We searched among 9 crystals of space group Amm2 for one with a Young's modulus of 40.8 GPa, within 2.0 GPa, calculating the Young's modulus with LDA in CP2K for one candidate at a time.

The following table gives, for each candidate, the volume per atom known from earlier calculations.

<table>
<tr><th>candidate</th><th>volume per atom (Å³)</th></tr>
<tr><td>Si5GeSn2</td><td>22.8</td></tr>
<tr><td>Al4AsP3</td><td>20.6</td></tr>
<tr><td>Ca2InSb</td><td>28.1</td></tr>
<tr><td>Al2In2As3P</td><td>24.1</td></tr>
<tr><td>Al4As3P</td><td>21.7</td></tr>
<tr><td>Cd4Te3Se</td><td>32.0</td></tr>
<tr><td>Ca2AlSb</td><td>26.8</td></tr>
<tr><td>GaIn3SbAs3</td><td>27.8</td></tr>
<tr><td>Al4SbAs3</td><td>23.8</td></tr>
</table>

Among crystals of space group Amm2, earlier results indicate that a larger volume per atom is mostly accompanied by a lower Young's modulus. This relation was used to select the next candidate.

We began with GaIn3SbAs3, for which the calculation yields 70.9 GPa.

As the value lies above the target, the search continued with Cd4Te3Se, which has a larger volume per atom of 32.0 Å³ and gives 41.4 GPa.

With agreement within the tolerance, this crystal is the one sought, found after two runs.